## Screening the electron affinity of films that contain phosphorus

Which of 12 films that contain phosphorus reaches an electron affinity of 4.03 eV, to within 0.06 eV? Candidates are calculated in turn with revPBE in GPAW. Structural relaxation preceded these calculations and used PBEsol.

Values of the band gap, known from earlier calculations, are given for each candidate in the table below.

```
candidate	crystal structure	film	band gap (eV)
Al3Ga2AsP4(010)	Cm	5.8 Å	0.43
In3SbP2(11-20)	P3m1	8.6 Å	1.16
Ga5As3P2(010)	Cm	7.9 Å	1.15
Ga2AsP(11-20)	P3m1	5.9 Å	0.97
Zn2PI(11-20)	R3m	6.0 Å	2.15
Al3As2P(010)	Cc	6.0 Å	0.24
GaP(110)	zinc blende	3.8 Å	1.95
Al2SbP(11-20)	P3m1	8.2 Å	1.29
InBAsP(11-20)	P3m1	3.7 Å	1.10
Al2GaP3(11-20)	P3m1	3.9 Å	2.19
In2AsP(11-20)	P3m1	8.4 Å	1.48
AlGa3As2P2(010)	Cm	5.9 Å	0.35
```

Earlier results for films that contain phosphorus show that those with a larger band gap mostly have a smaller electron affinity, and this guides the choice of candidates. First, In3SbP2(11-20) is calculated, giving an electron affinity of 3.57 eV. The next candidate, Al3Ga2AsP4(010), has a smaller band gap of 0.43 eV, chosen because the last result was too low. Its result is 4.92 eV. Following a straight line through the two latest results, the target lies at a band gap near 0.91 eV, so Ga2AsP(11-20) (0.97 eV), the nearest remaining candidate, is tried and gives 4.31 eV. With the result above the target, the search moves to a larger band gap and takes Ga5As3P2(010) (1.15 eV), which gives 3.81 eV. A linear estimate from the last two results places the target near a band gap of 1.07 eV. The closest remaining candidate is InBAsP(11-20) (1.10 eV), which yields 4.00 eV. This crystal meets the target of 4.03 eV, so the search ends after five runs.